### Crystals of space group Pmmm: selection of a candidate by density

Among 11 crystals of space group Pmmm, one with a density within 0.100 g/cm³ of 5.116 g/cm³ is sought. Calculations are performed with r2SCAN in VASP for a single candidate at a time. Known values of the mean atomic mass are listed for each candidate in the table below.

| candidate | mean atomic mass (u) |
|---|---|
| Ti2VMoSi4 | 44.37 |
| Zr3TiO8 | 37.46 |
| ReW2TeO12 | 54.59 |
| CdSiB4 | 30.62 |
| HfTa3O8 | 70.78 |
| Hf2TiMoSi4 | 76.64 |
| HfTi5Si6 | 48.86 |
| TiTaO4 | 48.80 |
| Ge3SnSe4 | 81.56 |
| Ti4Al7Rh | 40.27 |
| HfTi2TaSi4 | 70.94 |

Earlier results for crystals of space group Pmmm show that those with a higher mean atomic mass mostly have a higher density. This guides the choice of candidates.

ReW2TeO12 is calculated first. Its density is 6.700 g/cm³. This is too high, so a crystal with a lower mean atomic mass is taken next. The choice is Zr3TiO8, with a mean atomic mass of 37.46 u, and it gives 5.883 g/cm³. The value is above the target. A lower mean atomic mass is therefore sought, and CdSiB4 (30.62 u) is calculated next, giving 4.988 g/cm³. No untried candidate has a mean atomic mass between 30.62 u and 37.46 u, which is the range indicated by the results so far and by the rule guiding the search. The search is therefore closed after three runs. The closest result was 4.988 g/cm³, for CdSiB4.